Find the pressure for which the minimum direct gap of ZrGeO4 (Cmmm) equals 3.30 eV, within 0.01 eV. The calculations use HSE06@PBE and run in GPAW 26.7.0. The atomic positions and cells had already been relaxed with PBEsol. The allowed settings are 0, 1.5, 3, 4.5 and 6 GPa. We cannot run a calculation at any other setting.

At 1.5 GPa, the first calculation gives 3.26 eV. We are too low, but one run cannot show the way. The next run is at 0 GPa. It gives 3.23 eV.

The last two runs define a straight line. On it, the target lies at roughly 3.5 GPa. The closest setting we can use is 3 GPa, which gives 3.30 eV. The target of 3.30 eV is reached within the tolerance. The search ends after three runs.